A search was made for the pressure at which the density of states near the Fermi level of Li2Br3 (R-3c) equals 0.90 states/eV per atom to within 0.01 states/eV per atom, using r2SCAN+D4 as implemented in VASP. The underlying structures are those obtained from an earlier relaxation with PBEsol. Calculations are available only at 0, 2, 4, 6 and 8 GPa, so the search is confined to these settings.

The search begins at 0 GPa, where the value is 1.02 states/eV per atom.

With the first run placed at one end of the range of settings and its result too high, the remaining candidates all lay on one side, and the following run, at 2 GPa, gave 0.95 states/eV per atom.

According to a linear estimate from the last two runs, the target lies near 3.4 GPa. At 4 GPa, the nearest setting available, the calculation yields 0.90 states/eV per atom.

This lies within the tolerance, and the search ended there.

The complete series of runs, in the order in which it was carried out, is given in the following table.

| pressure (GPa) | DOS within 0.2 eV of the Fermi level (states/eV per atom) |
|---|---|
| 0 | 1.02 |
| 2 | 0.95 |
| 4 | 0.90 |